# Finding the strain along [110] under uniaxial stress that gives SnO2 (rutile) a target minimum direct gap

At which strain along [110] under uniaxial stress does the minimum direct gap of SnO2 (rutile) reach 2.880 eV, within 0.007 eV? Calculations with HSE06 in the unnamed code answer this. Calculations are available only at the following settings: -0.8, 0, +0.8 and +1.6 %.

At +1.6 %, the result is 2.833 eV. Starting at an extreme setting gave a value below the target. The remaining candidates therefore all lie on one side, and 0 % is tried next. The result is 2.927 eV.

A straight line through the last two runs reaches the target at about +0.80 %. The nearest available setting is +0.8 %, which gives 2.880 eV. The search is complete, since the result now meets the target of 2.880 eV within the tolerance. It used three runs.